The question here is which of 8 crystals with the fluorite structure has an elastic constant C44 of 29.1 GPa, within 2.0 GPa, with the elastic constant C44 calculated for one candidate at a time at the PET-MAD-S 1.6 level in UPET 0.3.1. The table below lists the volume per atom of each candidate, taken from earlier calculations.

| candidate | volume per atom (Å³) |
|---|---|
| LiGa2 | 16.87 |
| PbF2 | 17.36 |
| SbO2 | 12.24 |
| SrCl2 | 28.44 |
| HfO2 | 10.75 |
| CaH2 | 13.01 |
| TiO2 | 9.21 |
| BaCl2 | 32.95 |

For crystals with the fluorite structure, earlier results show that the volume per atom and the elastic constant C44 mostly move in opposite directions, with a larger volume per atom usually coinciding with a lower elastic constant C44, and the search made use of this. The first candidate is LiGa2, whose elastic constant C44 comes out as 11.8 GPa. Since the target is undershot, the next candidate is HfO2, whose volume per atom is smaller at 10.75 Å³, and it returns 70.6 GPa. Joining the last two results by a straight line suggests a volume per atom near 15.07 Å³. The nearest remaining candidate is CaH2, with 13.01 Å³, for which the result is 29.7 GPa. This crystal is therefore the one that was sought, and the search ended there.